## Tuning the mean nearest-neighbour distance of Ge2PBr (single layer) by varying the strain along a shortest lattice vector under uniaxial stress

At which strain along a shortest lattice vector under uniaxial stress does the mean nearest-neighbour distance of Ge2PBr (single layer) come to 2.5123 Å, within 0.0002 Å? This is found out here by a series of calculations with PET-OMat-S, carried out in UPET 0.3.1. Calculations can be run only at the following settings: -2.4, -1.2, 0, +1.2 and +2.4 %.

To begin with, a calculation is made at 0 %. It gives 2.5116 Å. A value that is too low has been obtained. As stretching a crystal usually moves its atoms apart, the next run is made at +2.4 %. This run yields 2.5128 Å.

From the last two runs, a straight line gives about +1.4 % for the target. The closest available setting, +1.2 %, is chosen, and 2.5122 Å is found. The difference from the target, 2.5123 Å, is now within the tolerance, so the search can be ended.